We want to find, among 9 crystals that contain fluorine, one with a mean nearest-neighbour distance of 2.23 Å give or take 0.01 Å. Each candidate is calculated in turn using GPAW 26.7.0 with PBEsol.

The following table gives the mean atomic mass of each candidate, known before the search starts.

\begin{tabular}{lrr}
\hline
candidate & structure & mean atomic mass (u) \\
\hline
Rb2GeF6 & Fm-3m & 39.7 \\
CuSnF6 & R-3 & 37.0 \\
K2GeF6 & P-3m1 & 29.4 \\
K2SnF6 & P-3 & 34.5 \\
CsNaNiF4 & I4mm & 41.5 \\
CaCoF4 & Cmmm & 29.2 \\
CdF2 & rutile & 50.1 \\
CsRb2ScF6 & I4/m & 46.3 \\
NaAsF4 & Cmmm & 29.0 \\
\hline
\end{tabular}

Previous results for crystals that contain fluorine show mean nearest-neighbour distance mostly increasing with mean atomic mass, so the candidates are chosen with that in mind.

For K2SnF6, the first candidate, we get 2.15 Å.

Too low, so we pick a candidate with a higher mean atomic mass. CsNaNiF4 has 41.5 u and gives 2.17 Å.

The result is below the target. Next is CsRb2ScF6, whose mean atomic mass is higher at 46.3 u, and it comes out at 2.26 Å.

Summary of the search: the results so far, together with the rule that steered it, place the wanted mean atomic mass between 41.5 u and 46.3 u. None of the candidates left untried falls within those bounds, so the search ends with no match. The closest value came from CsRb2ScF6, at 2.26 Å.